**Crystals that contain tungsten selected by their Fermi velocity**

We ask which of 12 crystals that contain tungsten has a Fermi velocity of 2.53 ×10⁵ m/s, within 0.20 ×10⁵ m/s. The Fermi velocity is calculated with PBE in GPAW, one candidate at a time. Before these calculations, the crystal structures had been relaxed with PBEsol.

We start from the mean atomic mass of the candidates, which is known and listed here.

| candidate | mean atomic mass (u) |
|---|---|
| NbW (CsCl type) | 138 |
| TiWN2 (P3m1) | 65 |
| CoNiW2 (Pmmm) | 121 |
| CoCuW2 (P4/mmm) | 123 |
| TaWSi (P3m1) | 131 |
| WMo3 (P4/mmm) | 118 |
| NbW (R-3m) | 138 |
| HfWN2 (P-6m2) | 98 |
| CuW (R-3m) | 124 |
| HfWSiC (R3m) | 101 |
| TiWC2 (Pmm2) | 64 |
| W3Mo (P2/m) | 162 |

Among crystals that contain tungsten, a higher mean atomic mass has mostly gone together with a higher Fermi velocity in earlier results, and the search makes use of this.

The search starts with W3Mo, whose Fermi velocity is found to be 7.34 ×10⁵ m/s.

Being above the target, this result leads us to HfWSiC, which has a lower mean atomic mass of 101 u. The calculation returns 3.90 ×10⁵ m/s.

Since the value is too high, we move to a crystal with a lower mean atomic mass, namely TiWN2 at 65 u. Its result is 2.55 ×10⁵ m/s.

This crystal is therefore the one being looked for, and the search stops.